**A target refractive index among crystals that contain zirconium**

Using PBEsol in Quantum ESPRESSO, we calculate the refractive index of 14 crystals that contain zirconium one at a time until one comes to 4.51, within 0.01. The following table summarises what earlier calculations tell us about the minimum direct gap of each candidate.

```
candidate                  minimum direct gap (eV)
ZrHf3O8 (P-42m)                               4.54
ZrHf2TiO8 (P-42m)                             3.44
CaZrMoO6 (P312)                               2.88
ZrHf3O8 (Amm2)                                4.47
ZrHfO4 (I-4m2)                                4.29
MgZrInIr (F-43m)                              1.30
ZrSiO4 (I4_1/amd)                             4.95
ZrHfO4 (I4_1/a)                               4.31
ZrSi5N8 (I-4)                                 3.33
SrZrO3 (cubic perovskite)                     3.58
ZrO2 (P4_2/mnm)                               3.61
Zr2HfTiO8 (P-1)                               2.52
Sr2ZrTiO6 (I4/m)                              2.74
Ba2ZrTiO6 (P4mm)                              2.44
```

To choose the next candidate, we rely on a trend seen in earlier results for crystals that contain zirconium: a larger minimum direct gap mostly comes with a lower refractive index. For the first candidate, ZrSiO4, the calculation gives 2.05. To bring the result up, we choose MgZrInIr, whose minimum direct gap is smaller at 1.30 eV. The calculation gives 4.51. With this result inside the tolerance, the search has found its crystal after two runs.